For HfTiSi2 (P2_1/m), the aim is a density of 7.580 g/cm³ within 0.007 g/cm³. The strain along [010] under uniaxial stress is varied, and each setting is calculated with LDA in VASP. The available settings for this search are -1, 0, +1 and +2 %, so the answer has to be taken from these alone.

A first calculation at 0 % gives a value of 7.631 g/cm³. With the value too high, the choice of the next setting follows from the fact that stretching a crystal usually lowers its density. Accordingly, +2 % is tried next, and it yields 7.566 g/cm³.

The target lies between the results at 0 % and +2 %, so the next run is at +1 %, between them. It gives 7.599 g/cm³. The search ends without a setting inside the tolerance. The target of 7.580 g/cm³ falls between the results for +1 % and +2 %, which are adjacent among the available settings, yet both miss it. +2 % comes closest, with 7.566 g/cm³. Interpolating linearly between the two gives an estimate of about +1.6 %.